We have 10 sheets that contain hafnium. We want one whose minimum direct gap is 0.648 eV, give or take 0.050 eV. The minimum direct gap comes from PBE+D3(BJ) calculations in VASP, one crystal after another. The table lists the mean nearest-neighbour distance for each candidate. These values come from earlier calculations.

\begin{tabular}{lrr}
\hline
candidate & form & mean nearest-neighbour distance (Å) \\
\hline
Hf2IBrN2 & turned 180°, I over Hf & 2.4145 \\
ZrHfTeO3 & single layer & 2.1771 \\
Hf2SeS3 & 2 layers & 2.5560 \\
ZrHf2TiS8 & single layer & 2.4954 \\
Zr2HfTiS8 & single layer & 2.4257 \\
ZrHfSe6 & single layer & 2.5583 \\
HfTi3N4Cl4 & single layer & 2.1596 \\
ZrHf2Se3S3 & 3 layers & 2.5788 \\
HfS2 & 5 layers & 2.5366 \\
ZrHf3Se7S & 2 layers & 2.6273 \\
\hline
\end{tabular}

For sheets that contain hafnium, a larger mean nearest-neighbour distance mostly means a smaller minimum direct gap. We use this to choose the next candidate.

For HfS2, the first candidate, the minimum direct gap is 1.850 eV. Above the target. Next candidate: ZrHf2Se3S3, with a larger mean nearest-neighbour distance of 2.5788 Å. Result: 0.649 eV. That matches the target. The search stops here.